### Which of the crystals that contain sulfur meets a set formation energy

The goal is a formation energy of -1.11 eV/atom, within 0.04 eV/atom, among 13 crystals that contain sulfur. Each candidate is calculated in turn, using LDA in SIESTA.

Known values of the volume per atom, taken from earlier calculations, are given for all candidates in the table.

| candidate | structure | volume per atom (Å³) |
|---|---|---|
| Nb2PdS6 | C2/m | 18.06 |
| Na7LiS4 | P-43m | 21.17 |
| In8TeSe4S3 | P3m1 | 28.15 |
| Pt4TeSe6S | Pm | 20.17 |
| VMoSeS3 | P3m1 | 17.18 |
| Ge3SnS4 | Cm | 20.17 |
| SO3 | R-3c | 7.65 |
| WS3 | Cmcm | 25.17 |
| WMo3S8 | Pm | 17.11 |
| SiS2 | I-42d | 20.12 |
| CsRbW4S12 | F-43m | 25.95 |
| AlPbS2F | P4/mmm | 17.00 |
| NbW3Se5S3 | Pm | 19.12 |

Earlier results for crystals that contain sulfur show that those with a larger volume per atom mostly have a higher formation energy. This guides the choice of candidates. First up is NbW3Se5S3: -0.81 eV/atom. Too high. Moving to a smaller volume per atom, we try AlPbS2F (17.00 Å³) and get -1.64 eV/atom. A linear estimate based on the last two results gives a volume per atom of about 18.35 Å³. Of the remaining crystals, Nb2PdS6 is closest at 18.06 Å³, and its result is -1.10 eV/atom. The search is therefore over: this crystal meets -1.11 eV/atom.